We want to find the biaxial strain in the (010) plane at which ZrTiCr2Fe2 (Amm2) has a volume per atom of 13.51 Å³, within 0.02 Å³. The runs are done with PBE in the unnamed code. Keep in mind that calculations are available only at -3, -2, -1 and 0 %, so the answer has to be one of these settings.

Starting at -3 %, we find 13.36 Å³. So far the result is too low. Recall that stretching a crystal usually gives it more volume. Following that, we try -2 % next and obtain 13.50 Å³. This meets the target of 13.51 Å³ within the tolerance, so no further runs are needed.